**Finding a chosen shear modulus among crystals that contain indium**

Which of these 8 crystals that contain indium has a shear modulus of 117 GPa, within 4 GPa? The shear modulus is calculated with PET-OMAD-S+D3(BJ) in UPET 0.3.1, one candidate at a time. From earlier calculations, the candidates have the following values of mean nearest-neighbour distance.

| candidate | structure | mean nearest-neighbour distance (Å) |
|---|---|---|
| Y2Al2In3N7 | R3m | 2.244 |
| Sc5In3N8 | P3m1 | 2.131 |
| AlIn2As3 | C222_1 | 2.495 |
| Sc2AlIn2N5 | R3m | 2.189 |
| InAs3Se3S3 | R3m | 2.578 |
| AlInO3 | R3m | 1.930 |
| Y2Al5InN8 | R-3m | 2.119 |
| AlIn2SbAs2 | Imm2 | 2.569 |

The choice here is guided by earlier results for crystals that contain indium, where a larger mean nearest-neighbour distance has mostly come with a lower shear modulus.

A first calculation for Y2Al2In3N7 yields a shear modulus of 101 GPa. Since the result is below the target, a crystal with a smaller mean nearest-neighbour distance comes next. Sc2AlIn2N5, at 2.189 Å, gives 118 GPa. That is close enough to 117 GPa, which makes this the crystal the search was after.